At which pressure does the lattice parameter b of In2Ag2Si (Cm) come to 3.9714 Å, within 0.0090 Å? We answered this with LDA calculations in SIESTA 5.4.2. Only 0, 4, 8 and 16 GPa are available as settings for the runs.

We started at 0 GPa. This gives 4.1443 Å. It is known that pressure usually shortens the lattice parameters. The result so far was too high, so the next setting was 8 GPa. This gave 4.0445 Å. A straight line through the last two runs points to about 13.9 GPa. The run at 16 GPa, the nearest setting, gives 3.9657 Å. The search stops here, since the result matches 3.9714 Å within the tolerance.

The following table gives every run, in the order in which it was carried out.

| pressure (GPa) | b (Å) |
|---|---|
| 0 | 4.1443 |
| 8 | 4.0445 |
| 16 | 3.9657 |